# Finding the thickness of a film with (110) faces that gives BeSiAs2 (I-42d) a chosen surface energy

At which thickness of a film with (110) faces does the surface energy of BeSiAs2 (I-42d) come to 0.990 J/m², within 0.002 J/m²? We determine this with r2SCAN in GPAW 26.7.0. Calculations are possible at 3.8, 7.5, 11.3 and 15.1 Å and at no intermediate or further settings.

Our first run uses 15.1 Å and returns 0.997 J/m². A first result above the target at the outermost setting leaves only one direction open. The search therefore turns to 7.5 Å and finds 0.990 J/m². With this value inside the tolerance, no further run is needed.